To find the biaxial strain in the (0001) plane at which ZrHf (WC type) has a density of 10.337 g/cm³ (within 0.030 g/cm³), I ran PET-OMAD-S calculations in UPET 0.3.1. The set of possible settings is fixed: -4.5, -3, -1.5 and 0 %.

I started at 0 %, which gives 10.146 g/cm³. So far the value is too low. The next setting follows from the fact that stretching a crystal usually lowers its density, which points to −3 %. Its result is 10.499 g/cm³. A straight line through the last two runs reaches the target at about −1.6 %. The nearest available setting is −1.5 %, which gives 10.329 g/cm³. With this result inside the tolerance, the search is complete after three runs.